# A crystal with a set band gap, chosen from crystals of space group Cmcm

One candidate at a time, r2SCAN+rVV10 calculations in the unnamed code give the band gap of 12 crystals of space group Cmcm, with the aim of reaching 3.82 eV within 0.10 eV.

The mean atomic mass of each candidate is already known and is listed below.

\begin{tabular}{lr}
\hline
candidate & mean atomic mass (u) \\
\hline
SnS & 75.4 \\
PbSe & 143.1 \\
YSi & 58.5 \\
Ga2O3 & 37.5 \\
CuI & 95.2 \\
CaBi2 & 152.7 \\
AlN & 20.5 \\
PbS & 119.6 \\
CaSi & 34.1 \\
Na2CrO4 & 23.1 \\
MgO & 20.2 \\
GaN & 41.9 \\
\hline
\end{tabular}

Since earlier results for crystals of space group Cmcm show that those with a higher mean atomic mass mostly have a smaller band gap, the mean atomic mass of each candidate offered a guide to where its band gap would lie. For the first candidate, CaBi2, the calculated band gap is 0.00 eV. This is too low, so a crystal with a lower mean atomic mass is next: MgO, whose mean atomic mass is 20.2 u. It gives 3.88 eV. The crystal therefore meets the condition, and no further candidates need to be checked.